The aim is to find which of 10 films with (10-10) faces has a net spin moment per atom of 0.321 μB, to within 0.040 μB. The net spin moment per atom is calculated with PBE in VASP, one candidate at a time. Earlier calculations provide the mean nearest-neighbour distance of every candidate, as listed in the following table.

\begin{tabular}{lrrr}
\hline
candidate & crystal structure & film & mean nearest-neighbour distance (Å) \\
\hline
FeGe(10-10) & P6/mmm & 5.7 Å & 2.42 \\
Ti3TeS2(10-10) & – & 8 Å, Te at the surface & 2.46 \\
Ni(10-10) & hcp & 6.5 Å & 2.42 \\
CoRu(10-10) & P-3m1 & 4.6 Å & 2.47 \\
FeSe(10-10) & NiAs type & 9.9 Å & 2.44 \\
Cr3Ge3Te4S2(10-10) & – & 11 Å, S at the surface & 2.61 \\
CrGeTe2(10-10) & P-3m1 & 14.4 Å & 2.83 \\
Cr3GeSb2(10-10) & – & 10 Å, Ge at the surface & 2.62 \\
Ta3V2N5(10-10) & – & 8 Å, V at the surface & 2.05 \\
CoPd(10-10) & R-3m & 5.4 Å & 2.48 \\
\hline
\end{tabular}

Previous work on films with (10-10) faces shows that a larger mean nearest-neighbour distance usually goes with a larger net spin moment per atom. Within films with (10-10) faces, this serves as a guide when choosing which candidate to calculate.

1. First, Cr3GeSb2(10-10) is calculated, giving a net spin moment per atom of 1.366 μB.
2. This is too high, so the next candidate has a smaller mean nearest-neighbour distance: Ta3V2N5(10-10), with 2.05 Å. It gives 0.296 μB.

The crystal sought has therefore been found, after two runs.